We want the shear strain between [001] and [010] that brings the mean nearest-neighbour distance of TiGe2 (Fddd) to 2.5999 Å, to within 0.0004 Å. Calculations with PET-OMAD-S in UPET are used to find it. Calculations are available only at the following settings: 0, +1.5, +3 and +4.5 %.

At 0 %, the first calculation gives 2.6078 Å. With the first result too high and the first setting already at the edge of the range, there is only one direction left to search. Running +1.5 % next gives 2.6052 Å. A straight line through the last two runs reaches the target at about +4.6 %. The nearest setting available is +4.5 %, which gives 2.5996 Å. The result is within the tolerance, which ends the search.